### Search among crystals of space group R-3m for a target band gap

Calculations with PBE0 in VASP 6.6.1 are made for one candidate after another, to find which of 16 crystals of space group R-3m has a band gap of 4.81 eV within 0.10 eV. Structural relaxation had been carried out earlier with PBEsol, not with the method of these calculations.

For all candidates the mean atomic mass is known in advance, as listed here.

| candidate | mean atomic mass (u) |
|---|---|
| K5CuSb2 | 63 |
| KCoO2 | 33 |
| LiCoO2 | 24 |
| ZnNi3O4 | 38 |
| CuScO2 | 35 |
| AgBiSe2 | 119 |
| TiSi3O8 | 22 |
| MgZnSe2 | 62 |
| Mg3ZnO4 | 25 |
| CdPb3Se4 | 131 |
| YCuO2 | 46 |
| Ba3Zr2Nb2O12 | 51 |
| KIF2 | 51 |
| Sr3Zr2Nb2O12 | 43 |
| NaIF2 | 47 |
| CsIF2 | 74 |

Earlier results for crystals of space group R-3m show that those with a higher mean atomic mass mostly have a smaller band gap. This guides the choice of candidates.

Starting with AgBiSe2, the result is 2.22 eV.

This is too low, so a crystal with a lower mean atomic mass is taken next: K5CuSb2, whose mean atomic mass is 63 u. It gives 2.18 eV.

With K5CuSb2, the value moved the wrong way, despite the guide. The mean atomic mass does not account for everything, and further candidates are calculated. Since the result is too low, TiSi3O8 is chosen next for its lower mean atomic mass of 22 u. The result is 5.47 eV.

From a straight line through the last two points, a mean atomic mass of about 30 u is expected to meet the target. KCoO2 comes closest at 33 u and gives 4.77 eV.

This lies within the tolerance of the target, and the crystal is the one looked for. The search ends after four runs.